Screening crystals of space group P4mm that contain nitrogen for a target density

This search looked for a crystal among 17 crystals of space group P4mm that contain nitrogen whose density was 2.15 g/cm³ to within 0.40 g/cm³. Each candidate was calculated separately with PBE in the unnamed plane-wave code. Values of mean atomic mass, available in advance for all candidates, are listed here.

```
candidate,mean atomic mass (u)
LuSc2N3,51.15
MnW2BiN,129.12
Al3RuN,39.20
RbPd4N3,69.15
Rb3Sc2N3,48.54
Ca4Si3N,32.32
Mg3Sn2N2,48.34
Be3W2N,68.12
La3N,107.68
LaAl2N3,39.15
Ge4N,60.91
ScGa3N2,47.02
Hf2TaN3,96.66
Mg2Ge2N,41.58
Ca3Si2N,31.74
GaN,41.87
ZnSn2N2,66.16
```

Among crystals of space group P4mm that contain nitrogen, a higher mean atomic mass had mostly gone with a higher density in earlier results, and the choice was guided by this. Starting with ScGa3N2, the result was 4.38 g/cm³. The value was too high. The search moved to a lower mean atomic mass with Ca3Si2N (31.74 u), which gave 1.79 g/cm³. This crystal was accepted as the one sought, which ended the search.